Problem: for Pt6Si2Ge (P-62m), which biaxial strain in the (0001) plane brings the density to 15.78 g/cm³ within 0.01 g/cm³? Each trial is a PET-OMat-S calculation in UPET. The search is restricted to -2, -1, 0, +1 and +2 %, since no other settings can be run.

Run 1, at 0 %, gives 15.71 g/cm³.

Because stretching a crystal usually lowers its density, a result that is too low calls for -2 % next. It gives 15.82 g/cm³.

Drawing a straight line through the last two points puts the target near -1.3 %. We run the nearest setting, -1 %, and get 15.78 g/cm³.

Close enough to 15.78 g/cm³, within the tolerance. Done.